Minimum direct gap of SrSb2O6 (P-31m) and the biaxial strain in the (0001) plane required for a given value

Which biaxial strain in the (0001) plane gives SrSb2O6 (P-31m) a minimum direct gap of 2.864 eV, to a tolerance of 0.040 eV? Runs with PBE+D3(BJ) in GPAW settle the question. The crystal structures had previously been relaxed with PBE. Results can be obtained at -1.5, 0, +1.5 and +3 % and at no other setting.

At 0 %, the starting point, the result is 3.123 eV. This is too high, and a single run cannot show which way to move, so a second run is made at +3 %. It gives 2.542 eV. A linear estimate from the last two results places the target near +1.3 %. The closest setting that can be used is +1.5 %, which yields 2.851 eV. The setting +1.5 % gives 2.851 eV, which meets the target. In all, three runs were needed.